For ZnPbTe2 (P-6m2), the pressure is sought at which the volume per atom equals 34.5 Å³ within a tolerance of 0.1 Å³. The calculations are done with PBE+D3(BJ) in CP2K 2026.2. Calculations can be carried out only at the following settings: 0, 0.5, 1 and 1.5 GPa.

The initial calculation at 0 GPa yields 36.8 Å³.

It is known that pressure lowers the volume per atom. As the value so far is too high, the next setting lies on the side this indicates, and the run at 1 GPa gives 35.1 Å³.

Taking the last two runs and assuming a straight line, the target is expected near 1.35 GPa. The nearest possible setting is 1.5 GPa, and it gives 34.5 Å³.

This is within the tolerance, and the search ends here.